Which strain along [1-100] under uniaxial stress gives GaIn3Te2Se2 (P3m1) a uniaxial stress of −0.548 GPa, to within 0.100 GPa? Calculations with r2SCAN+D3(BJ) in VASP are used to find out. Consider only -2, -1, +1 and +2 %, since runs at any other setting are not possible here.

The run at −2 % returns −1.224 GPa. The value so far is too low. Since more stretching needs more tensile stress, the next setting is +1 %. It gives 0.593 GPa. From the last two runs, a linear estimate gives −0.9 %. The run at the nearest setting, −1 %, yields −0.575 GPa. The result is within the tolerance of the target value, so no further run is needed. The search took three runs.